At which biaxial strain in its plane does the minimum direct gap of Ga2SeS (single layer) reach 2.277 eV, within 0.009 eV? LDA calculations in Quantum ESPRESSO answer this. Only the settings -1, -0.5, 0, +0.5 and +1 % can be computed.

Starting at -0.5 %, the value is 2.418 eV. Above the target, and with one run the way to go is unclear. The run at +0.5 % gives 2.367 eV. That moved toward the target but fell short, so the search continues to +1 %, which gives 2.272 eV. The result lies close enough to 2.277 eV, within the tolerance, and the search is complete.

All runs described above are listed below in the order they were made.

\begin{tabular}{lr}
\hline
strain (\%) & minimum direct gap (eV) \\
\hline
-0.5 & 2.418 \\
0.5 & 2.367 \\
1 & 2.272 \\
\hline
\end{tabular}